# Debye temperature search among crystals of three elements

Which of 12 crystals of three elements has a Debye temperature of 277 K within 20 K? Candidates calculated in turn with PBEsol using the unnamed code. From earlier calculations, volume per atom is already available for each candidate:

```
candidate,structure,volume per atom (Å³)
Cu2GeSe3,Cm,21.4
Hg2SeS,Cm,27.1
Si4PbC5,I-4m2,11.6
Ge3SeS2,P-3m1,19.8
Ga2AsP,Pmn2_1,21.3
AgSnBi,R-3m,28.0
Rb3Cr2Cl9,P6_3/mmc,26.3
YScO3,Pmn2_1,11.4
ScTaO4,P2_1,10.8
PtSnS4,Imma,21.9
TaSiC2,R3m,12.1
ScInO3,R32,12.2
```

Earlier results for crystals of three elements show that a larger volume per atom mostly goes with a lower Debye temperature. This guides the choice of candidates here.

Began with YScO3, which gives 516 K. Above target, so larger volume per atom next: Ge3SeS2, volume per atom 19.8 Å³, gives 389 K. A line through the last two points gives volume per atom near 27.2 Å³. Hg2SeS, at 27.1 Å³, is nearest. Result 152 K. Estimate by straight line: volume per atom ≈ 23.2 Å³. Next PtSnS4 (21.9 Å³): 267 K. Accepted as the crystal looked for. Total: four runs.